The task is to find which of 8 crystals of space group I-4m2 reaches a formation energy of -1.38 eV/atom ±0.05 eV/atom. Candidates are run one by one with WC in SIESTA.

Each candidate's mean nearest-neighbour distance, from earlier calculations:

```
candidate	mean nearest-neighbour distance (Å)
In2AgAsSe2	2.633
Zn5Se4S	2.431
Si2Ge3Sn	2.467
Hg5Se4S	2.652
CaMgNCl	2.270
ZrHfSi2O8	1.717
In5AsP4	2.571
Cd5Se4S	2.620
```

Earlier results for crystals of space group I-4m2 show that a larger mean nearest-neighbour distance mostly goes with a higher formation energy, which guides the choice here. I started with Cd5Se4S. Its formation energy comes out as -0.58 eV/atom. Too high. A smaller mean nearest-neighbour distance should help, so Zn5Se4S (2.431 Å) comes next and yields -0.62 eV/atom. Above the target. A smaller mean nearest-neighbour distance is tried with CaMgNCl (2.270 Å), which gives -1.41 eV/atom. This crystal fits, so the search stops.